The aim is the biaxial strain in the (100) plane at which the minimum direct gap of Zn2BrN (Pnma) comes to 1.74 eV, within 0.02 eV. The runs use PBE in CP2K 2026.2. The accessible settings are limited to -2.4, -1.2, 0, +1.2 and +2.4 %.

Run one, at 0 %: 1.97 eV.

Above the target, and with one run the way to go is unclear. The run at -2.4 % gives 2.07 eV.

The direction was wrong. At +1.2 %, on the other side, the value is 1.86 eV.

A straight line through the last two runs reaches the target at about +3.3 %. The nearest available setting, +2.4 %, gives 1.75 eV.

The value falls within the tolerance, and no further runs are needed.